At which biaxial strain in the (0001) plane does the volume per atom of VMoN2 (P-3m1) reach 9.45 Å³, within 0.03 Å³? Calculations with PBEsol in VASP 6.6.1 answer this. Only the values -2.4, -1.2, 0, +1.2 and +2.4 % can be sampled in the calculations.

The first run, at −1.2 %, gives 8.96 Å³. The value is too low at this point. We moved to +1.2 %, since stretching a crystal usually gives it more volume. The new value is 9.29 Å³. A straight line through the last two runs reaches the target at about +2.4 %. The nearest available setting is +2.4 %, which gives 9.46 Å³. This value is close enough to the target. The search is complete after three runs.